Find, among 13 indium-doped crystals that contain sulfur, one with a substitution energy of 0.959 eV within 0.050 eV. Each candidate is calculated in turn with PET-OMAD-S in UPET 0.3.1.

Below, change in volume per atom for each candidate, taken from earlier calculations.

| candidate | crystal structure | defect | change in volume (%) |
|---|---|---|---|
| ZnCu2GeS4 | I-4 | In-doped, cell of 32 atoms | 2.05 |
| Pb6SeS5 | P2/m | In-doped, cell of 24 atoms | -1.55 |
| BeAg2SiS4 | I-4 | In-doped, cell of 40 atoms | 2.13 |
| TaPbS2 | P6_3/mmc | In-doped, cell of 32 atoms | -0.46 |
| SnSeS | I4_1md | In-doped, cell of 24 atoms | -0.02 |
| CdS | rock salt | In-doped, cell of 32 atoms | 0.15 |
| Cu2ZnSnS4 | I-4 | In-doped, cell of 32 atoms | 2.13 |
| Zn2SeS | P-4m2 | In-doped, cell of 32 atoms | 2.16 |
| Cu2HgGeS4 | Pmn2_1 | In-doped, cell of 32 atoms | 1.69 |
| Ti2CuS4 | spinel | In-doped, cell of 28 atoms | 3.38 |
| Cd3GeS4 | R3m | In-doped, cell of 32 atoms | 0.27 |
| Cd3Se2S | P-3m1 | In-doped, cell of 24 atoms | 0.39 |
| MgZn2CdS4 | P3m1 | In-doped, cell of 32 atoms | 0.45 |

Earlier results for indium-doped crystals that contain sulfur show change in volume per atom and substitution energy mostly rising together: a larger change in volume per atom, a higher substitution energy. The next candidate is chosen accordingly.

1. First, In-doped Zn2SeS. Its substitution energy comes out as 1.102 eV.
2. This is too high, so a crystal with a smaller change in volume per atom comes next: In-doped Cu2HgGeS4, with a change in volume per atom of 1.69 %. It gives -0.124 eV.
3. To bring the value up, we choose a larger change in volume per atom. In-doped BeAg2SiS4 has 2.13 % and gives 0.971 eV.

This is the crystal sought, found after three runs.